At which strain along [1-100] under uniaxial stress does the mean nearest-neighbour distance of TiAs (P6_3/mmc) equal 2.555 Å, within 0.001 Å? The question is answered by PET-MAD-S 1.6 calculations in UPET 0.3.1. No settings other than -1.5, -1, -0.5 and 0 % are accessible to calculation.

The first run, at 0 %, gives 2.560 Å.
At this stage the result was too high. It is known that stretching a crystal usually moves its atoms apart. Accordingly, the search moved to -0.5 %, where the calculated value was 2.555 Å.
This satisfies the tolerance. In total the search comprised two runs.